**Setting the volume per atom of NiPtTe2 (R3m) by means of biaxial strain in the (0001) plane**

Runs with PBE+D3(BJ) in VASP 6.6.1 are used to find the biaxial strain in the (0001) plane at which NiPtTe2 (R3m) reaches a volume per atom of 20.61 Å³. A deviation of up to 0.01 Å³ is accepted. Calculations are available only at -0.5, 0, +0.5 and +1 %.

The first run is at 0 %. It gives 20.69 Å³. A result that is too high calls for a change of setting. The change is chosen because stretching a crystal usually gives it more volume. −0.5 % is taken next. It yields 20.62 Å³. The result matches the target of 20.61 Å³ within the tolerance. No further run is needed.